### Screening crystals that contain palladium for a chosen value of volume per atom

The task is to find which of 9 crystals that contain palladium has a volume per atom of 12.905 Å³, within 0.060 Å³. The volume per atom is calculated for one candidate at a time, with HSEsol+SOC in the unnamed code.

The table below gives the mean atomic mass of each candidate, which is already known.

| candidate | mean atomic mass (u) |
|---|---|
| CuPd2Sn (Pmmm) | 98.77 |
| VPdPt (Pmmm) | 117.48 |
| Ni5Cu4Pd3Sn4 (Pmmm) | 83.86 |
| VPd2 (Immm) | 87.93 |
| VPdPt (Pmmn) | 117.48 |
| AlPd3 (I4/mcm) | 86.56 |
| NiCu2Pd3Sn2 (Pmmm) | 92.81 |
| PdPtSiGe (Pmn2_1) | 100.55 |
| Ni7Cu4PdSn4 (Pmmm) | 77.89 |

Since earlier results for crystals that contain palladium show that a higher mean atomic mass mostly comes with a larger volume per atom, we choose the next candidate with this in mind.

We start with AlPd3 and obtain a volume per atom of 14.158 Å³. The result is too high, so we pick Ni7Cu4PdSn4, which has a lower mean atomic mass of 77.89 u. Its calculation gives 12.927 Å³. This crystal satisfies the target of 12.905 Å³, which ends the search.